Calculations with PBEsol in Quantum ESPRESSO are used to find the share of N replaced by O at which TaNbN2 (Pmm2) has a lattice parameter a of 2.863 Å, within 0.002 Å. Only the settings 0, 6.25, 12.5 and 25 % are supported for runs.

At 25 %, the first run yields 2.896 Å.
With the first run at an end of the range and its value too high, only one direction is left to explore. The workflow continues with 6.25 %: 2.868 Å.
A straight line through the last two runs reaches the target at about 2.9 %. The nearest available setting is 0 %, which gives 2.863 Å.
This value is close enough to the target, and the search stops here.